### Search over biaxial strain in the (100) plane for a target minimum direct gap of Ga2InN3 (Cm)

To find the biaxial strain in the (100) plane giving Ga2InN3 (Cm) a minimum direct gap of 0.433 eV (tolerance 0.020 eV), a series of PBE calculations was run in VASP. Permitted settings for the runs: -2, -1, 0, +1 and +2 %.

The search starts at 0 %, with a result of 0.537 eV. As the value is too high and one run gives no direction, a second calculation is performed at +2 %, with the result 0.298 eV. A straight line through the last two runs reaches the target at about +0.9 %. The nearest available setting is +1 %, which gives 0.419 eV. This meets the target of 0.433 eV within the tolerance, and the search stops here.